## Finding the biaxial strain in the (001) plane at which Fe7Co (Im-3m) reaches a target in-plane stress

Target: an in-plane stress of -2.00 GPa for Fe7Co (Im-3m), with a tolerance of 0.40 GPa. We vary the biaxial strain in the (001) plane and calculate each case with r2SCAN in VASP 6.6.1. Any run has to use one of -2, -1, +1 and +2 %. Settings in between are not available.

The first calculation is at +2 %, and it gives 3.62 GPa. We are too high at the moment. We know that more stretching needs more tensile stress. That points to +1 %, which gives 1.57 GPa.

Fit a straight line to the last two results and the target lands at roughly -0.7 %. At -1 %, the nearest setting, we get -1.96 GPa. That lands within the tolerance around the target -2.00 GPa, and we stop.